Using SevenNet-0+D3(BJ) in SevenNet 0.13.0, we searched for the biaxial strain in the (010) plane at which ScAlIn2O6 (Cm) has an in-plane stress of 2.59 GPa, within 0.50 GPa. Only -2, -1, +1 and +2 % are available as settings for the runs.

The run at −2 % gives −5.51 GPa. The current result is too low. Because more stretching needs more tensile stress, the search moved to −1 %, which gave −2.71 GPa. The linear estimate is +0.9 %. The nearest setting we can use is +1 %. It gives 2.62 GPa. The target was 2.59 GPa, and this result is within the tolerance. The search ended after three runs.